Selecting one of the crystals of space group Cm by its band gap

Which of 12 crystals of space group Cm has a band gap of 4.58 eV, within 0.20 eV? The band gap is calculated for one candidate at a time with revPBE in SIESTA 5.4.2. Before these calculations, the crystal structures had been relaxed with PBEsol.

The mean atomic mass of each candidate is already known and is listed below.

| candidate | mean atomic mass (u) |
|---|---|
| YGa4InN6 | 47 |
| TaNb2W3C5 | 89 |
| Pt4Se3S5 | 98 |
| InSn2SbSe5 | 97 |
| Y2SiGeO7 | 36 |
| Al2GaP3 | 36 |
| Y2Sc2GaN5 | 41 |
| Y2Sc2InN5 | 45 |
| Sc2SiGeO7 | 28 |
| Co2SbAs | 79 |
| Ga4InBN6 | 41 |
| Y2Sc2AlN5 | 36 |

Among crystals of space group Cm, a higher mean atomic mass has mostly gone together with a smaller band gap in earlier results. The search uses this as a guide.

1. Starting with Co2SbAs, the calculated band gap is 0.00 eV.
2. Because the last result falls short of the target, Sc2SiGeO7 is taken next for its lower mean atomic mass of 28 u. Its result is 4.49 eV.

The deviation is within the tolerance. The crystal sought has therefore been found after two runs.